## Searching sheets that contain gallium for a given band gap

Goal: find, among 13 sheets that contain gallium, a crystal with a band gap of 2.045 eV, within 0.090 eV. We run PBE+D3(BJ) in GPAW on one candidate at a time.

Let's start from what we have: the mean nearest-neighbour distance of every candidate, known from earlier calculations.

| candidate | form | mean nearest-neighbour distance (Å) |
|---|---|---|
| Ga3InSe2S2 | single layer | 2.42 |
| Ga4In2Se3S3 | 2 layers | 2.43 |
| Ga5In3Se8 | single layer | 2.51 |
| Ga2In4TeSe5 | single layer | 2.60 |
| GaInSeS | parallel, Se over In | 2.51 |
| GaCuI4 | 3 layers | 2.79 |
| GaTeCl | 2 layers | 2.37 |
| GaCuSb2Se5 | single layer | 2.69 |
| GaS | parallel, S over a hollow | 2.36 |
| LiGaCl4 | 2 layers | 2.39 |
| Ga3InSe4 | 2 layers | 2.50 |
| GaInTeSe | parallel, Se over Ga | 2.64 |
| GaInSe2 | turned 180°, Se over Se | 2.57 |

So to pick the next candidate, we lean on what earlier results show for sheets that contain gallium: those with a larger mean nearest-neighbour distance mostly have a smaller band gap.

The first candidate is Ga2In4TeSe5, which gives 1.143 eV. This is too low. A crystal with a smaller mean nearest-neighbour distance is next. This is Ga4In2Se3S3, with a mean nearest-neighbour distance of 2.43 Å. It gives 1.447 eV. Since the result is below the target, we pick GaS with its smaller mean nearest-neighbour distance of 2.36 Å. That gives 2.082 eV. That's within the tolerance of the target, so we have found our crystal.